This section searches 13 indium-doped crystals for one with a substitution energy of 0.97 eV, within 0.10 eV, calculating one candidate at a time with r2SCAN in the unnamed plane-wave code. For each candidate, earlier calculations provide the distance to the site's neighbours:

| candidate | crystal structure | defect | mean distance to neighbours (Å) |
|---|---|---|---|
| MgZnSiO4 | Imma | In-doped, cell of 56 atoms | 2.155 |
| Al5Mo | P6_322 | In-doped, cell of 36 atoms | 2.836 |
| Si5Ge5SnC | Pm | In-doped, cell of 24 atoms | 2.537 |
| CdS | wurtzite | In-doped, cell of 36 atoms | 2.535 |
| Ba3Al3Ga2 | P6_3/mmc | In-doped, cell of 32 atoms | 2.855 |
| ZnAlGaO4 | Imma | In-doped, cell of 28 atoms | 2.086 |
| CoPtO2 | R-3m | In-doped, cell of 28 atoms | 2.089 |
| GeSn | zinc blende | In-doped, cell of 32 atoms | 2.631 |
| Li2Ga4PtRh | R-3m | In-doped, +2% biaxial strain in the (0001) plane, cell of 32 atoms | 2.900 |
| LiOsO3 | R-3c | In-doped, cell of 40 atoms | 2.031 |
| Ti3VSi2Ge2 | Pmmm | In-doped, cell of 32 atoms | 2.821 |
| ZnGa2SiAs4 | I-42m | In-doped, cell of 40 atoms | 2.598 |
| Al3Cu | P4/mmm | In-doped, cell of 32 atoms | 2.922 |

In earlier results for indium-doped crystals, those with a larger distance to the site's neighbours were mostly the ones with a lower substitution energy. This is used to pick the next candidate.

For In-doped Si5Ge5SnC, the first candidate, the result is -0.97 eV.

For In-doped LiOsO3, chosen for its smaller distance to the site's neighbours of 2.031 Å after a result that was too low, the calculation gives 1.90 eV.

A straight line through the last two results puts the target at a distance to the site's neighbours of about 2.195 Å. Of the candidates left, In-doped MgZnSiO4 comes nearest (2.155 Å), and it gives 4.50 eV.

For In-doped MgZnSiO4, the value moved the wrong way despite the distance to the site's neighbours, which shows that the distance to the site's neighbours does not decide everything. The search continues from here. The next candidate, In-doped CdS, has a larger distance to the site's neighbours (2.535 Å), as the last result was too high. It gives 1.02 eV.

That is close enough to 0.97 eV, so the search stops after four runs.